The mean nearest-neighbour distance of In2S3 (R-3c) as a function of biaxial strain in the (0001) plane: locating a target value

The question is at which biaxial strain in the (0001) plane the mean nearest-neighbour distance of In2S3 (R-3c) reaches 2.5983 Å, within 0.0020 Å. We answer it with MACE-MPA-0 calculations in MACE. Keep in mind that calculations are possible at 0, +0.8, +1.6 and +2.4 % and at no other settings.

The first run, at 0 %, gives 2.5781 Å.

Known from physics: stretching a crystal usually moves its atoms apart. With the current value too low, the search moves to +1.6 % and obtains 2.5982 Å.

This lies within the tolerance around the target of 2.5983 Å, so the search ends after two runs.